Let us find the biaxial strain in the (001) plane at which Ge3Sn3N8 (Pm) reaches a volume per atom of 13.777 Å³, to within 0.030 Å³. We try settings one at a time, calculating each with UPET 0.3.1 at the PET-OMat-S+D3(BJ) level. For this exercise, a calculation can be done at -3, -2, -1 and 0 %, but not in between or beyond these values.

The first run, at -2 %, gives 13.932 Å³.

So far the result is too high. Here it helps that stretching a crystal usually gives it more volume. Following that, we move to -3 %, which gives 13.757 Å³.

That is within the tolerance of the target, so no further runs are needed.